Target: a volume per atom of 29.2 Å³, within 1.0 Å³, among 11 crystals with the rock-salt structure. Candidates are calculated sequentially with PBE0 in VASP.

Below, the candidates are listed together with their mean atomic mass, which is known beforehand.

```
candidate,mean atomic mass (u)
AlN,20.5
CsH,67.0
NaCl,29.2
MgO,20.2
KI,83.0
RbBr,82.7
PtSe,137.0
HfB,94.7
PbSe,143.1
PbTe,167.4
SrO,51.8
```

The choice of candidate is guided by earlier results for crystals with the rock-salt structure: in these, the mean atomic mass and volume per atom mostly rise together, so a higher mean atomic mass points to a larger volume per atom.

1. The calculation for PtSe, the first candidate, yields a volume per atom of 17.9 Å³.
2. Too low. The next choice is PbTe, whose mean atomic mass of 167.4 u is higher, and it yields 34.4 Å³.
3. A straight line through the last two results puts the target at a mean atomic mass of about 157.8 u. Of the remaining candidates, PbSe comes closest (143.1 u), and it gives 29.4 Å³.

That matches the target within the tolerance, and the search stops.